This section records a search among 14 films with (11-20) faces for one with an electron affinity of 3.90 eV, with a tolerance of 0.07 eV. Candidates are calculated one after another with PBE using ABINIT.

Values of the band gap for all candidates, obtained in earlier calculations, are collected in the table below.

| candidate | crystal structure | film | band gap (eV) |
|---|---|---|---|
| Al2CO(11-20) | P-6m2 | 6.9 Å | 2.2 |
| CaHCl(11-20) | P6_3/mmc | 3.8 Å | 3.0 |
| AlGa2P3(11-20) | P3m1 | 7.8 Å | 1.3 |
| Cs3HBr2(11-20) | P-6m2 | 4.9 Å | 2.7 |
| AlP(11-20) | wurtzite | 3.9 Å | 2.2 |
| LiNbO3(11-20) | R3c | 10.4 Å | 3.1 |
| Mg2AsI(11-20) | R3m | 8.9 Å | 1.3 |
| Al5As2P3(11-20) | R3m | 4.0 Å | 2.1 |
| Zn3Se2S(11-20) | P3m1 | 4.0 Å | 2.5 |
| Al5Sb2P3(11-20) | R3m | 4.1 Å | 1.9 |
| AlGa2B2P5(11-20) | R3m | 7.2 Å | 1.0 |
| AlB2P3(11-20) | P3m1 | 3.4 Å | 1.5 |
| LaBiS3(11-20) | P3m1 | 4.6 Å | 1.6 |
| Zn2Cd2HgS5(11-20) | R3m | 4.1 Å | 2.0 |

In earlier results for films with (11-20) faces, a smaller electron affinity was mostly found where the band gap was larger. This relation, limited to films with (11-20) faces, is used to select candidates.

The first candidate is Al2CO(11-20), with an electron affinity of 2.96 eV. Too low, so the search moves to a smaller band gap. AlB2P3(11-20), at 1.5 eV, yields 4.14 eV. A straight line through the last two results puts the target at a band gap of about 1.6 eV. Of the candidates left, LaBiS3(11-20) comes closest (1.6 eV), and it gives 3.93 eV. The crystal sought has therefore been found, after three runs.